For Sn2SeS (single layer), we vary the share of Sn replaced by Pb and calculate the mean nearest-neighbour distance with PBEsol in VASP 6.6.1 until it meets 2.63 Å, within 0.01 Å. Our setup supports runs at 0, 25, 50, 75 and 100 % only.

Starting at 100 %, the calculation gives 2.73 Å. An extreme setting gives the first value, and that value is too high. The search therefore continues on the one remaining side with 50 %, which returns 2.68 Å. Continuing in the same direction, we run at 25 %, which returns 2.66 Å. The direction is right, the step too small. A run further on, at 0 %, yields 2.63 Å. This value falls within the tolerance, and the search concludes.